Selecting among crystals of space group I-4m2 by density

For 12 crystals of space group I-4m2, the density is calculated with r2SCAN in VASP 6.6.1, candidate by candidate, until one reaches 6.6 g/cm³ within 0.3 g/cm³.

The table below gives the known mean atomic mass for every candidate.

| candidate | mean atomic mass (u) |
|---|---|
| ZrH | 46.12 |
| Nb3Au2H | 112.28 |
| ZnSe | 72.18 |
| InP | 72.90 |
| HgTe | 164.09 |
| Al3SbP2 | 44.11 |
| InSb | 118.29 |
| InAs | 94.87 |
| GaP | 50.35 |
| GaAs | 72.32 |
| GeSb2Te4 | 118.08 |
| MnS | 43.50 |

In crystals of space group I-4m2, the density is mostly higher when the mean atomic mass is higher, as earlier results show. The search uses this trend to pick candidates.

1. The first run, for GaAs, yields a density of 5.3 g/cm³.
2. With the value too low, InAs follows, with a higher mean atomic mass of 94.87 u. It yields 5.5 g/cm³.
3. Since the value is below the target, a crystal with a higher mean atomic mass is chosen next. This is GeSb2Te4, at 118.08 u, and it gives 6.2 g/cm³.
4. Linear estimate from the last two results: a mean atomic mass of about 131.34 u. Nearest candidate left: InSb, with 118.29 u, giving 7.1 g/cm³.

Result of the search: no match. Over four runs, the computed values together with the search rule have placed the expected mean atomic mass between 118.08 u and 118.29 u, and no untried candidate is in that range. The closest value obtained is 6.2 g/cm³ for GeSb2Te4.